The aim is to find the strain along [100] under uniaxial stress that gives BaTiO3 (Amm2) a band gap of 3.81 eV, within 0.02 eV. This is worked out with a series of calculations using G0W0@PBE in VASP. The crystal structures were relaxed beforehand with PBE, a different method from the one used for these values. Runs are possible at 0, +1.5, +3 and +4.5 %, and at no other settings.

The first run, at 0 %, gives 3.91 eV.
The opening run sat at one end of the range of settings, and its value was too high. With only one direction left to explore, we move to +1.5 %, which produces 3.80 eV.
That is close enough, and the search ends.